# Looking through crystals of three elements for a set minimum optical phonon frequency

Which of 11 crystals of three elements has a minimum optical phonon frequency of 53 cm⁻¹, within 5 cm⁻¹? The minimum optical phonon frequency is calculated with PET-OMAD-S in UPET 0.3.1, one candidate at a time.

Earlier calculations already give the volume per atom of each candidate. The table below lists them.

```
candidate	structure	volume per atom (Å³)
InBiS3	R3c	24.4
BaSrAl8	C2/m	22.3
CaRu2As2	I4/mmm	17.7
TiTaW2	Pmmm	16.1
YSc7N8	Cmmm	11.6
TiZnIr2	Heusler	13.8
TiVSi4	F222	13.1
YScN2	Pmmn	12.7
ZrTaSi	Fmmm	17.1
AlIn4N5	R3m	14.5
Si5Ge6Pb	P-4m2	22.7
```

For crystals of three elements, the volume per atom and the minimum optical phonon frequency tend to move in opposite directions. Earlier results show that a larger volume per atom mostly means a lower minimum optical phonon frequency. The search follows that hint.

The search opens with ZrTaSi. Its minimum optical phonon frequency is 105 cm⁻¹.

That is too high, so the next candidate should have a larger volume per atom. The choice is BaSrAl8, whose volume per atom is 22.3 Å³. It gives 67 cm⁻¹.

The last two results define a straight line. It reaches the target at a volume per atom of roughly 24.2 Å³. InBiS3, at 24.4 Å³, is the nearest candidate left, and it gives 50 cm⁻¹.

This crystal is the one the search was looking for.